The aim is a mean nearest-neighbour distance of 2.56 Å for WS2 (single layer), within 0.01 Å. The share of S replaced by Se required is searched for with PBE in CP2K. No settings other than 0, 12.5, 62.5, 87.5 and 100 % were considered in the runs.

The first calculation, at 12.5 %, results in 2.44 Å. The value falls short of the target, but the direction of change cannot be told from a single run. A further run at 0 % gives 2.43 Å.

Since the last step was in the wrong direction, the next run is made at 87.5 %, on the other side. This yields 2.54 Å. Since the last step fell short, the setting is moved further in the same direction, to 100 %. This yields 2.56 Å. This is within the tolerance, and the search is ended.